This search uses r2SCAN in VASP to find out at which pressure the band gap of In4SiO8 (C2/m) comes to 1.74 eV, within 0.01 eV. The available settings are limited to 0, 1.5, 3 and 4.5 GPa.

We start at 1.5 GPa, which gives 1.81 eV. This is too high, and the right direction is not yet known. At 4.5 GPa, the second run gives 1.89 eV.

Using a straight line through the two latest runs, the estimate is about −1.1 GPa. The nearest setting available is 0 GPa. Result: 1.74 eV. Close enough to 1.74 eV, so no further runs are needed.